Goal: among 11 crystals that contain silicon, find one whose mean nearest-neighbour distance is 2.61 Å, allowing 0.01 Å either way. We run PBEsol in VASP for one candidate at a time. We already have the mean atomic mass for each candidate, so we list it here:

```
candidate          mean atomic mass (u)
ZrTa2SiC2 (P-3m1)                    84
CoPd4PtSi2Ge (Pm)                    90
NiSi (C2)                            43
WSiGe (Ibam)                         95
Si6Ge2PbC5 (R3m)                     42
Ni3Si5Bi (P3m1)                      58
PdSi (Pmmn)                          67
Co2Pt2SiSn3 (Pm)                    112
VPd3Pt2Si3 (Pm)                      94
PdSi (P4/nmm)                        67
TaV3Si3Ge (Pm)                       61
```

Earlier results for crystals that contain silicon show that those with a higher mean atomic mass mostly have a larger mean nearest-neighbour distance. We use that to pick the next candidate.

We start with ZrTa2SiC2, which gives 2.28 Å. To bring the value up, we choose a crystal with a higher mean atomic mass, namely WSiGe (95 u). The result is 2.61 Å. This is close enough to the target of 2.61 Å, so the search ends with this crystal after two runs.